# Search for the pressure that yields a specified minimum direct gap in MgZnTe2 (R3m)

Calculations with PBE, performed in GPAW 26.7.0, are used to find the pressure that brings the minimum direct gap of MgZnTe2 (R3m) to 1.46 eV within 0.01 eV. Prior to these calculations, all structures had been relaxed with PBEsol. Runs can be carried out at 0, 0.5, 1 and 1.5 GPa and at no other settings.

The search is started at 0 GPa, which yields 1.42 eV.

Since the value at the extreme setting used first was too low, the search was continued on the only remaining side, with 1 GPa. A value of 1.50 eV was obtained.

A linear estimate from the last two runs places the target at about 0.50 GPa. The calculation is therefore performed at 0.5 GPa, the closest available setting, and yields 1.46 eV.

The target of 1.46 eV is met at 0.5 GPa, where 1.46 eV is obtained.